One at a time, 12 crystals that contain copper are calculated with MACE-MPA-0 in MACE 0.3.16 until one reaches an elastic constant C13 of 72 GPa, within 5 GPa.

Earlier calculations give the volume per atom of each candidate:

| candidate | structure | volume per atom (Å³) |
|---|---|---|
| TiCu | NiAs type | 16.7 |
| Ta2InCuO6 | R32 | 12.6 |
| Nb4Cu3Ir | P4/mmm | 15.3 |
| SrMgCuP2 | P3m1 | 21.4 |
| Mn2ZnIn8Cu | P422 | 21.1 |
| BaCu2B2O6 | I4/mcm | 14.8 |
| TaCo3CuW | R3m | 12.6 |
| ScCu2PS2 | I4/mmm | 18.4 |
| Fe2CuAuSb2 | P-4m2 | 17.0 |
| Zr4Cu3Ir | P4/mmm | 17.6 |
| LaCeCu2Sn2 | P-3m1 | 24.4 |
| NiCuIr2 | I4/mmm | 13.0 |

Among crystals that contain copper, earlier results link a larger volume per atom to a lower elastic constant C13 in most cases. The search uses this. The first candidate is TiCu, with an elastic constant C13 of 78 GPa. Since the result lies above the target, Fe2CuAuSb2 comes next, with a larger volume per atom of 17.0 Å³. Its value is 71 GPa. Fe2CuAuSb2 meets the target with 71 GPa, after two runs.